In this example we search 11 crystals that contain selenium for one with a longitudinal speed of sound of 4.5 km/s, within 0.1 km/s. Each candidate's longitudinal speed of sound is calculated in turn with PET-OMAD-S in UPET. For every candidate we already know the mean atomic mass, as shown in the following table.

| candidate | structure | mean atomic mass (u) |
|---|---|---|
| Mg2TiGeSe6 | R3 | 64.29 |
| Cd4TeSeS2 | Amm2 | 90.04 |
| Sr3CaSe4 | Pm-3m | 77.35 |
| Pb10SeS9 | C2/m | 121.98 |
| Zn2Hg2SeS3 | P3m1 | 88.39 |
| LiYSe2 | R-3m | 63.45 |
| Cd2TeSe | R3m | 107.85 |
| ZnCd3Te3Se | R3m | 108.05 |
| Tl2Bi2Te3Se | Cm | 161.06 |
| Mg6Te2SeS3 | P31m | 48.02 |
| MgZn3Hg2Se6 | Cm | 91.29 |

We can use earlier results for crystals that contain selenium here: those with a higher mean atomic mass mostly have a lower longitudinal speed of sound, so this guides the choice.

We start with MgZn3Hg2Se6, whose longitudinal speed of sound comes out as 3.6 km/s. That is too low, so we pick a crystal with a lower mean atomic mass: Mg6Te2SeS3, whose mean atomic mass is 48.02 u. It gives 4.5 km/s. This lies within the tolerance, so we have found our crystal after two runs.